The biaxial strain in the (0001) plane required for the strain normal to the plane of ScGaCu2O4 (P-3m1) to reach -1.464 %, within a tolerance of 0.100 %, is located by a series of PBEsol runs in VASP 6.6.1. No settings other than -3, -1.5, +1.5 and +3 % were available for the calculations.

An initial run at -3 % yields 1.487 %.
+1.5 % was tried next, because the value so far was too high and a crystal that is stretched in a plane usually gets thinner across it. It gave -0.743 %.
From a straight line through the two most recent results, the target is expected at about +3.0 %. At +3 %, the nearest available setting, -1.482 % is obtained.
This result is within the tolerance, so the search was concluded.